### Finding a crystal with a target minimum direct gap among crystals of three elements

Among 14 crystals of three elements, find one with a minimum direct gap of 2.9 eV (tolerance 0.2 eV). Calculations: PBE0 in VASP 6.6.1, one candidate per run. The crystal structures used here were relaxed with LDA first.

Known mean atomic mass of each candidate:

| candidate | structure | mean atomic mass (u) |
|---|---|---|
| TiGeC2 | P6_3mc | 36.13 |
| ZnCdTe2 | R3m | 108.25 |
| GeSnTe2 | R3m | 111.63 |
| LaYO3 | P3m1 | 55.16 |
| InBN2 | P3m1 | 38.41 |
| NaSnP | P6_3mc | 57.56 |
| TiSi2O6 | C222 | 22.23 |
| Sc3GaO6 | R3 | 30.06 |
| Mg2TiO4 | P4_122 | 22.92 |
| Mg3Zn5O8 | Pm | 32.99 |
| GaInAs2 | P-4m2 | 83.60 |
| Sc3GaN4 | Cmmm | 32.58 |
| BaZrO3 | cubic perovskite | 55.31 |
| ZnHgS2 | P3m1 | 82.52 |

Going by past results for crystals of three elements, those with a higher mean atomic mass mostly show a smaller minimum direct gap, and the candidate is chosen accordingly.

I started with Mg2TiO4. Its minimum direct gap comes out as 6.0 eV. Since the value is too high, the next candidate is NaSnP, whose mean atomic mass is higher (57.56 u). Result: 2.8 eV. This crystal fits, so the search stops.